Finding a crystal among crystals of space group R3m that has the wanted band gap

We looked for a crystal with a band gap of 1.4 eV, give or take 0.1 eV, among 10 crystals of space group R3m. Candidates were calculated one by one with LAK in VASP. All geometries were relaxed with PBEsol first, and the values here were calculated on those.

Here is the mean atomic mass of every candidate, known beforehand:

```
candidate  mean atomic mass (u)
ScAlIn2N4                    45
InBSb2                       92
MnFeNiPt                     91
InBAs2                       69
LiInTe2                      94
InBP2                        47
ZrSi4C5                      26
Si3Ge5                       56
ZrAgTeSe                    101
TiCdSb2                     101
```

Earlier results for crystals of space group R3m show that those with a higher mean atomic mass mostly have a smaller band gap. This helps decide which candidate to try next.

The search begins with InBAs2, at 0.0 eV. Since that is too low, we pick ZrSi4C5, whose mean atomic mass is lower at 26 u. Its result is 1.4 eV. The search ends with ZrSi4C5, at 1.4 eV, which meets the target of 1.4 eV.